Finding the thickness of a film with (001) faces that gives ZrO2 (I4_1/amd) a chosen band gap

I want to find the thickness of a film with (001) faces at which ZrO2 (I4_1/amd) has a band gap of 2.946 eV, within 0.001 eV. For this I use PBE in SIESTA. For this question I work with the settings 8.1, 10.8, 13.5 and 16.2 Å only, because those are the ones at which a run can be done.

I begin at 10.8 Å, which gives 2.993 eV.

The result lies above the target, and a second run is needed to find the direction. At 13.5 Å it comes out at 2.946 eV.

The result lies within the tolerance of the target, so I am done after two runs.